We search for the biaxial strain in the (001) plane that brings the volume per atom of Sc2AsPO8 (I-4m2) to 11.197 Å³ within 0.020 Å³, using PBEsol in Quantum ESPRESSO. We can run calculations only at -1.5, -0.75, 0, +0.75 and +1.5 %.

The first run, at −1.5 %, gives 10.844 Å³. The current result is too low, and stretching a crystal usually gives it more volume. The search therefore tries 0 % next and obtains 11.067 Å³. The straight line through the two latest runs hits the target at about +0.87 %. We take +0.75 %, the nearest setting, and obtain 11.183 Å³. This lies within the tolerance around the target of 11.197 Å³, so the search stops after three runs.